## Selecting one of the crystals of two elements by its phonon-limited resistivity at 300 K

This section searches 14 crystals of two elements for a phonon-limited resistivity at 300 K of 4.0 μΩ cm, with a tolerance of 0.6 μΩ cm. The phonon-limited resistivity at 300 K is calculated for each candidate in turn, with PBEsol in the unnamed code. The candidates and their Fermi velocity, as found in earlier calculations, are as follows.

```
candidate	mean Fermi velocity (×10⁵ m/s)
Ag3Pt (I4/mmm)	9.0
HfZn3 (Fm-3m)	5.8
Nb3Mo (Fm-3m)	5.9
RhRu (R-3m)	6.3
Ag3Pt (Pmmm)	7.8
VSi2 (I4/mmm)	5.1
LaH2 (fluorite)	5.1
CuPt3 (Cmmm)	5.0
AlCu3 (P-6m2)	8.5
Rh3Mo (P-6m2)	3.6
Ag2Pt (CdI2 type)	9.0
NbC (rock salt)	8.2
YB2 (P6/mmm)	6.0
AgAu (P4/mmm)	11.8
```

Among crystals of two elements, a higher Fermi velocity has mostly gone with a lower phonon-limited resistivity at 300 K in earlier results, and the search uses this as a guide.

1. First, NbC is calculated. Its phonon-limited resistivity at 300 K is 17.9 μΩ cm.
2. Since the value is too high, the search turns to a higher Fermi velocity, choosing AgAu (11.8 ×10⁵ m/s). It gives 2.3 μΩ cm.
3. Too low, so Ag3Pt (I4/mmm) is tried next, with a lower Fermi velocity of 9.0 ×10⁵ m/s. Its result is 2.5 μΩ cm.
4. The result is below the target. The next candidate, AlCu3, has a lower Fermi velocity of 8.5 ×10⁵ m/s and gives 4.2 μΩ cm.

Since the value is within the tolerance, this crystal is the answer, and no further crystals need to be checked.